Here we ask which of 8 crystals of three elements comes within 0.0100 Å of a mean nearest-neighbour distance of 2.0429 Å. Calculations with PBEsol+U in the unnamed code are run for one candidate after another.

We already know the mean atomic mass of all candidates, as the following table shows.

```
candidate          mean atomic mass (u)
Zn2TeSe (P3m1)                    84.33
ScAgO2 (R-3m)                     46.21
CaWO4 (I4_1/amd)                  47.99
HfTiO4 (P4/mmm)                   48.39
V4N3O (Pm-3m)                     32.72
ZrSiO4 (Cmmm)                     30.55
HfTiO4 (Cmmm)                     48.39
ScAuO2 (P6_3/mmc)                 68.48
```

For crystals of three elements, earlier results point to a simple trend: the mean atomic mass and the mean nearest-neighbour distance tend to rise together, so a higher mean atomic mass mostly means a larger mean nearest-neighbour distance. That trend guides our choice.

1. Our first calculation is for HfTiO4 (P4/mmm), with a result of 2.1193 Å.
2. We are too high, which points to a crystal with a lower mean atomic mass. With 46.21 u, ScAgO2 fits, and it gives 2.0646 Å.
3. Too high. The next candidate should have a lower mean atomic mass, so we pick V4N3O, with 32.72 u, and get 2.0507 Å.

This is the crystal we were looking for.